# Transverse speed of sound across a set of crystals of space group P-6m2

Among 12 crystals of space group P-6m2, a crystal with a transverse speed of sound within 0.1 km/s of 2.5 km/s is sought. Each candidate is calculated in turn with SevenNet-0, using SevenNet 0.13.0. Values of the volume per atom for all candidates were available from earlier calculations and are collected below.

| candidate | volume per atom (Å³) |
|---|---|
| AlGaIn2S6 | 21.56 |
| NiCuPt2 | 13.87 |
| Co3Pd | 12.32 |
| Hf2V | 19.54 |
| Zr2V | 20.21 |
| AlAu2PbO4 | 14.21 |
| AlGaIn2O6 | 11.62 |
| Ir3Ru7 | 14.18 |
| TiNb2CN2 | 10.97 |
| TiMo2CN2 | 10.35 |
| AlGaIn2Se6 | 25.43 |
| YFePt4 | 17.84 |

Since earlier results for crystals of space group P-6m2 mostly pair a larger volume per atom with a lower transverse speed of sound, the candidates are chosen accordingly. The search begins with AlGaIn2S6. Its transverse speed of sound is 2.2 km/s. This is too low, so a crystal with a smaller volume per atom is next: Zr2V, with a volume per atom of 20.21 Å³. It gives 1.8 km/s. Zr2V does not follow the expected trend: its result moved away from the target. Other factors besides the volume per atom matter, and further candidates are calculated. Being below the target, this calls for a smaller volume per atom. YFePt4, at 17.84 Å³, gives 1.8 km/s. This lies below the target. With its smaller volume per atom of 14.21 Å³, AlAu2PbO4 is calculated next and gives 1.7 km/s. The result for AlAu2PbO4 moved away from the target, against the rule of thumb, so the volume per atom is not all that counts. The search continues. Being below the target, this calls for a smaller volume per atom. TiMo2CN2, at 10.35 Å³, gives 3.6 km/s. A straight line through the last two results puts the target at a volume per atom of about 12.58 Å³. Of the remaining candidates, Co3Pd comes nearest (12.32 Å³) and gives 2.5 km/s. The crystal matches the target value 2.5 km/s within the tolerance, which ends the search.